Among 12 crystals of four elements, we look for a formation energy of -0.645 eV/atom, to within 0.100 eV/atom, running LDA in CP2K 2026.2 for one candidate after another.

The volume per atom of each candidate is known from earlier calculations, as listed below.

```
candidate           volume per atom (Å³)
YGaGe2Te5 (R3m)                     27.8
Zr4AlInN2 (P-6m2)                   16.2
MnSbSe2I (C2/m)                     25.3
Al4SbAsN2 (P3m1)                    15.7
Al2In2SbP3 (Amm2)                   24.3
ZrTi2Pb3O9 (Pm)                     12.7
AlGa2In2Sb5 (R3m)                   30.3
TiSn3Se4S4 (R3m)                    23.1
Cd2Si2P3I3 (Cm)                     23.8
YScGaN3 (I4mm)                      11.7
LaYAl2O6 (R32)                      10.2
GaIn2Sb2As (I-4m2)                  29.7
```

Guiding the choice is a trend from earlier results for crystals of four elements: those with a larger volume per atom mostly have a higher formation energy.

First up: Cd2Si2P3I3, with a formation energy of -0.202 eV/atom.

That is too high, so a crystal with a smaller volume per atom is next: Zr4AlInN2, whose volume per atom is 16.2 Å³. It gives -1.390 eV/atom.

Linear estimate: a volume per atom near 21.0 Å³. The closest remaining candidate is TiSn3Se4S4 at 23.1 Å³, which yields -0.579 eV/atom.

With a result matching -0.645 eV/atom, this crystal is the one looked for. It took three runs.